This search varies the biaxial strain in the (0001) plane for Nb5N6 (P6_3/mcm). The target is a volume per atom of 10.4 Å³, give or take 0.1 Å³. The calculations use PBEsol in Quantum ESPRESSO 7.5. We can run at -3, -1.5, 0, +1.5 and +3 %. No other settings are possible.

The search begins with a run at 0 %, which gives 10.9 Å³.

So far the result is too high. Since stretching a crystal usually gives it more volume, the next run uses -3 %. The result is 10.4 Å³. This is within the tolerance of the target, 10.4 Å³. The search ends here, after two runs.